## Search over biaxial strain in the (100) plane for a set band gap of GaIn3P4 (Cm)

The question is which biaxial strain in the (100) plane brings the band gap of GaIn3P4 (Cm) to 0.427 eV, within 0.005 eV. Calculations with PBE in VASP answer it. Runs are possible only at -1, -0.5, 0, +0.5 and +1 %.

Run one is at +0.5 %. It gives 0.459 eV. Too high. A probe at +1 % is needed to find the direction. It yields 0.428 eV. This is close enough to 0.427 eV. The search is complete.